The task: find one of 11 crystals that contain tellurium whose band gap is 0.414 eV, within 0.090 eV. We calculate candidates one by one with PBEsol in Quantum ESPRESSO.

We already know the formation energy of every candidate from earlier calculations. Here they are.

```
candidate           formation energy (eV/atom)
ZnSnTe3 (R3m)                          −0.1572
PtSnTe4 (P2/m)                         −0.1633
Zn4Cd6TeSe3S6 (P1)                     −0.6193
MgZnHg2Te4 (I-4)                       −0.3524
Ge3TeSeS (I4mm)                        −0.1622
Sr2TeO5 (C2/c)                         −2.1511
Ge4SnTe2Se3 (R3m)                      −0.2112
MgTe (zinc blende)                     −0.8211
SrMgTe2 (R-3m)                         −1.2487
WMoTeO9 (P2/m)                         −1.6080
HgGeTeSe (P4/mmm)                      −0.0801
```

Among crystals that contain tellurium, a higher formation energy mostly goes with a smaller band gap, as earlier results show. This guides our next pick. First we calculate Sr2TeO5. We get 2.488 eV. Too high. Zn4Cd6TeSe3S6 has a higher formation energy, −0.6193 eV/atom. Its result is 0.890 eV. The last two results give a linear estimate: a formation energy of about −0.1630 eV/atom. We take PtSnTe4, at −0.1633 eV/atom, as the nearest remaining candidate. It gives 0.000 eV. We draw a straight line through the last two points. It predicts the target near a formation energy of −0.3754 eV/atom. The closest remaining candidate is MgZnHg2Te4 (−0.3524 eV/atom). Its result is 0.449 eV. That matches the target of 0.414 eV, and we stop here after four runs.